**Searching over the biaxial strain in the (100) plane to reach a target band gap for BaSrF4 (P4/mmm)**

Our goal was a band gap of 8.300 eV, within 0.008 eV, for BaSrF4 (P4/mmm). The question was which biaxial strain in the (100) plane gave this, and we found out by calculation with HSE06 in VASP. As a first step, done beforehand, the crystal structures had been relaxed with PBE. We restricted ourselves to -1, 0, +1 and +2 %, because no calculations could be carried out at any other setting.

We started at 0 % and got 8.413 eV.

The result was too high. With only one point we could not know which way to go, so a second run at −1 % followed. It gave 8.459 eV.

A linear estimate from the last two runs put the target near +2.5 %. We used +2 %, the closest setting we could take, and obtained 8.303 eV.

This met the target of 8.300 eV within the tolerance, so we stopped.